We want the pressure that brings the lattice parameter a of SnPbBi2O6 (R32) to 6.0716 Å, with a tolerance of 0.0020 Å. To find it, we run calculations with PBEsol in VASP at several settings. Only the settings 0, 2.5, 5 and 7.5 GPa are open to us, so we work with these.

We start at 0 GPa. The result is 6.0877 Å. With the result too high, we use a piece of physics: pressure usually shortens the lattice parameters. That puts the next setting at 5 GPa, and the calculation gives 6.0585 Å. The last two runs define a straight line that meets the target at around 2.8 GPa. At 2.5 GPa, the closest setting, we get 6.0709 Å. We are done. At 2.5 GPa the result is 6.0709 Å, close enough to the target of 6.0716 Å, after three runs in total.